The aim was to find the pressure at which the lattice parameter b of Si7Ge8C (Cm) reached 3.826 Å, within 0.006 Å. This was determined by calculations with PBE in CP2K. The runs were restricted to the following settings: 0, 2, 4 and 6 GPa.

Starting at 0 GPa, the calculation returned 3.873 Å. The result up to this point was too high. Because pressure usually shortens the lattice parameters, the setting was changed to 2 GPa. This gave 3.842 Å.

Since the previous step had not gone far enough, the next run went on to 6 GPa. It gave 3.787 Å. A linear estimate from the last two runs gave about 3.2 GPa, and the calculation was therefore made at 4 GPa, the nearest setting, yielding 3.813 Å. 2 GPa and 4 GPa were neighbouring settings, and the target of 3.826 Å lay between their results, but neither result was within the tolerance. The closer one came from 4 GPa, with 3.813 Å. A straight line between the two results reached 3.826 Å at about 3.1 GPa.